The c-axis Drude plasma energy of TaSe2 (P6_3/mmc) is to be brought to 1.61 eV, within 0.10 eV, by choosing the pressure. The calculations use VASP 6.6.1 with PBE+D3(BJ). Calculations can be done at 0, 1, 2 and 4 GPa and at no other setting.

The search begins at 2 GPa, with a result of 2.24 eV.
The value is too high. Since a single run does not show the direction, a second one follows at 0 GPa and gives 1.28 eV.
A straight line through the two latest results crosses the target near 0.7 GPa. The closest available setting is 1 GPa, and it yields 1.99 eV.
The neighbouring settings 0 GPa and 1 GPa give results on either side of 1.61 eV, but neither lies within the tolerance. The closer of the two is 0 GPa, with 1.28 eV. A straight line between the two results reaches 1.61 eV at about 0.5 GPa.